My question here is which of 12 crystals that contain calcium reaches a bulk modulus of 210 GPa, with a tolerance of 7 GPa. I answered it by calculating candidates one after another with LDA in GPAW 26.7.0.

The table below gives the mean nearest-neighbour distance for each candidate, as obtained in earlier calculations.

\begin{tabular}{lrr}
\hline
candidate & structure & mean nearest-neighbour distance (Å) \\
\hline
NaCaP & P-62m & 2.8468 \\
Ca3PN & Pm-3m & 2.5007 \\
SrCaFe4As4 & Cmmm & 2.4407 \\
Ca3AsCl3 & Pm-3m & 2.7999 \\
CaAgTeF & P4/nmm & 2.5868 \\
CaScGeH & P-6m2 & 2.3354 \\
CaTaNO2 & P4/mmm & 2.1313 \\
CaCd & CsCl type & 3.2058 \\
Na2Ca3Te4 & P-43m & 3.0084 \\
Ca2NbAlO6 & Fm-3m & 2.0278 \\
CaClF & P4/nmm & 2.4937 \\
CaTiO3 & cubic perovskite & 2.0631 \\
\hline
\end{tabular}

Earlier results for crystals that contain calcium show that those with a larger mean nearest-neighbour distance mostly have a lower bulk modulus. I use this to guide the choice of the next candidate.

The search starts with NaCaP. Its bulk modulus is 50 GPa.

Too low. The next choice is therefore CaTiO3, with a smaller mean nearest-neighbour distance of 2.0631 Å. Its result is 206 GPa.

That matches the target of 210 GPa, and the search among the crystals is complete.